### Share of Ge replaced by Si required for a target mean nearest-neighbour distance in ZnGeN2 (Pna2_1)

For ZnGeN2 (Pna2_1), runs with PBEsol in VASP were used to locate the share of Ge replaced by Si that gives a mean nearest-neighbour distance of 1.8673 Å ± 0.0040 Å. Results exist for the settings 0, 25, 50, 75 and 100 % only. Intermediate settings were not computed.

The first run, at 100 %, gives 1.8148 Å.
A value that is too low at the outermost setting leaves only one direction open. This was the outcome of the first run, and the search continued with 75 %, which gave 1.8231 Å.
The previous step approached the target without reaching it. A run further on, at 50 %, yields 1.8316 Å.
Moving further in the same direction, the next run is made at 25 %. It gives 1.8650 Å.
The search therefore ends, having required four runs in total.